Of 10 crystals of three elements, the one whose effective electron mass equals 0.09 mₑ to within 0.01 mₑ is to be identified. Calculations are done singly, with PBE+D2 using Quantum ESPRESSO. The structures used here are those obtained from a relaxation with PBE. The minimum direct gap of each candidate is known from earlier calculations and is listed below.

```
candidate  structure  minimum direct gap (eV)
CdSiAs2        I-42d                    0.370
SiGe5N8        F-43m                    1.915
Sr2NF           R-3m                    1.571
Al4Sb3As        Amm2                    0.419
Sc3InN4        Pm-3m                    0.754
MgSiAs2        I-42d                    1.256
ZnSiAs2        I-42d                    0.873
Al4AsP3         Amm2                    1.470
Si4GeC5         P3m1                    2.861
Si4SnC5         P3m1                    2.203
```

In earlier work on crystals of three elements, crystals with a larger minimum direct gap have mostly shown a larger effective electron mass. The next candidate is chosen with this in mind.

First, Si4GeC5 was calculated, giving 0.37 mₑ. The value lies above the target. The next calculation was for MgSiAs2, which has a smaller minimum direct gap (1.256 eV), and the result was 0.36 mₑ. The result exceeds the target. The next candidate is therefore CdSiAs2, whose minimum direct gap is smaller at 0.370 eV. Its result was 0.04 mₑ. The straight line through the two latest results met the target at a minimum direct gap of about 0.508 eV, and Al4Sb3As, at 0.419 eV, was the nearest candidate left. It gave 0.09 mₑ. The result matches the target of 0.09 mₑ, so this is the crystal that was looked for. The search took four runs.